Goal: find the biaxial strain in the (10-10) plane at which the electronic permittivity of GaN (wurtzite) equals 6.060 to within 0.020. Method: PBEsol calculations in VASP 6.6.1. The available settings are 0, +1, +2 and +3 %. Values between them cannot be run.

At 0 %, the first run gives 5.846. The result of the first run, made at the edge of the range of settings, was below the target. This leaves settings on one side only. Of these, +2 % is run next, with the result 6.063. The value is close enough to the target of 6.060, so no further run is needed. Exactly 6.060 would lie at about +1.97 %, by interpolation between the runs.